This section finds the strain along [0001] under uniaxial stress that gives Al3Sb2As (P3m1) a mean nearest-neighbour distance of 2.6149 Å. The tolerance is 0.0020 Å. LAK calculations in VASP 6.6.1 are used. Runs are possible only at -3, -1.5, 0, +1.5 and +3 %.

The search begins at −1.5 %, which gives 2.5875 Å.

The current result is too low. It is known that stretching a crystal usually moves its atoms apart. This points to 0 %, which gives 2.5961 Å.

A straight line through the last two runs reaches the target at about +3.3 %. The nearest available setting is +3 %. It gives 2.6157 Å.

This lies within the tolerance. The search stops here, after three runs.